This search looks for the biaxial strain in the (010) plane at which the in-plane stress of TiVSi4 (Amm2) comes to 3.03 GPa, to within 0.60 GPa. PBEsol calculations, run in VASP. Runs are possible only at -2.4, -1.2, +1.2 and +2.4 %.

The starting run, at -2.4 %, yields -6.43 GPa.
As more stretching needs more tensile stress, a value that is too low calls for a step toward +1.2 %. That run gives 3.07 GPa.
Done: 3.07 GPa at +1.2 %. Two runs in all.